Which of 9 crystals of space group I-4 has an electronic permittivity of 5.41, within 0.20? We calculate the electronic permittivity one candidate at a time with PBEsol in Quantum ESPRESSO 7.5. We start from the minimum direct gap of each candidate, known from earlier calculations:

```
candidate,minimum direct gap (eV)
SiGeS4,2.54
HfSi4GeN8,2.51
Al5AsP4,1.83
HfSi5N8,3.45
ZnGa2Se4,1.44
Si5GeN8,3.80
CdSO4,4.11
LiGeBO4,4.99
YAl2InN4,2.17
```

Among crystals of space group I-4, a larger minimum direct gap has mostly gone with a lower electronic permittivity in earlier results, and this guides which candidate we try.

Candidate one: LiGeBO4. Result: 3.06. That's too low, so next is a crystal with a smaller minimum direct gap: Si5GeN8, at 3.80 eV. It gives 4.89. Following a straight line through the last two points, we look for a minimum direct gap near 3.46 eV. That leads to HfSi5N8 (3.45 eV), with a result of 5.31. This is the crystal we were looking for, so the search ends here.